## Finding the share of Sn replaced by Pt that gives SnS2 (CdI2 type) a target band gap

Using HSE06+D3 in VASP, we looked for the share of Sn replaced by Pt at which the band gap of SnS2 (CdI2 type) equals 2.504 eV to within 0.040 eV. Because runs can only be done at 0, 25, 50, 75 and 100 %, the question has to be settled at one of these settings.

Starting from 25 %, the result is 2.396 eV. Since the value is too low and one point alone gives no direction, we try 75 % next, which yields 1.733 eV.

The value changed in the wrong direction, so we go to the other side, to 0 %, and get 2.488 eV. The result is within the tolerance, which completes the search after three runs.